The question was at which biaxial strain in the (001) plane the minimum direct gap of GeSnSeS (P2_1/m) reaches 0.99 eV, within 0.03 eV. We answered it with r2SCAN+rVV10 calculations in VASP 6.6.1. Runs were only possible at -2, -1, 0, +1 and +2 %.

Starting at 0 %, we obtained 1.15 eV.

The value was above the target. Since the direction was not yet known, we tried -1 % next and got 0.98 eV.

With that, the target was met and the search was closed.